For TlSe (I4/mcm), the share of Se replaced by S is sought at which the density comes to 8.00 g/cm³ (within 0.03 g/cm³). The runs use rev-vdW-DF2 in CP2K. Only the settings 0, 25, 50, 75 and 100 % are available for runs.

At 75 % the first run gives 7.52 g/cm³. This is too low, and one run does not show which way to go. A second run at 50 % gives 7.69 g/cm³. Drawing a straight line through the last two results puts the target near 4 %. The run at 0 %, the nearest setting, gives 8.01 g/cm³. This lies within the tolerance of the target, so no further run is needed. Total: three runs.